Which of 9 crystals of the Cu3Au type has a shear modulus of 11.55 GPa, within 2.00 GPa? We calculate the shear modulus for one candidate at a time, with SevenNet-0 in SevenNet. Earlier calculations give the mean nearest-neighbour distance of each candidate. The table lists them.

<table>
<tr><th>candidate</th><th>mean nearest-neighbour distance (Å)</th></tr>
<tr><td>GaFe3</td><td>2.587</td></tr>
<tr><td>Co3Pd</td><td>2.577</td></tr>
<tr><td>InAg3</td><td>2.997</td></tr>
<tr><td>Zn3W</td><td>2.736</td></tr>
<tr><td>VZn3</td><td>2.711</td></tr>
<tr><td>Co3Au</td><td>2.624</td></tr>
<tr><td>YIn3</td><td>3.292</td></tr>
<tr><td>NiRh3</td><td>2.676</td></tr>
<tr><td>Ni3Cu</td><td>2.495</td></tr>
</table>

We draw on earlier results for crystals of the Cu3Au type. In these, a larger mean nearest-neighbour distance mostly means a lower shear modulus. That steers the choice. We start with Zn3W. The result is 35.78 GPa. Above the target. Next comes InAg3, with a larger mean nearest-neighbour distance of 2.997 Å. It gives 11.79 GPa. So this crystal is the one we want. The search ends.